Which of 12 single layers has an electron affinity of 4.37 eV, within 0.09 eV? We calculated the electron affinity with LDA in GPAW 26.7.0, one candidate at a time. The structures used here had been relaxed with r2SCAN+rVV10.

Earlier calculations give the band gap of every candidate. These values are listed below.

```
candidate,band gap (eV)
CoSbS3,0.287
CdI2,2.492
SnBiSbTe4,0.646
PtSnSe4,0.798
BN,4.509
GeSnSb4Te8,0.543
GeSnBi4Te8,0.679
TlF,3.407
WTe2,1.069
MgSnP2S6,1.848
PbBr2,2.575
PbPTe3,1.049
```

Among single layers, a larger band gap mostly goes with a smaller electron affinity, according to earlier results. This trend guided the search.

MgSnP2S6 was calculated first. It gives 3.99 eV. The result falls short of the target. PbPTe3, with its smaller band gap of 1.049 eV, gives 4.32 eV. This crystal meets the target of 4.37 eV, and the search ends.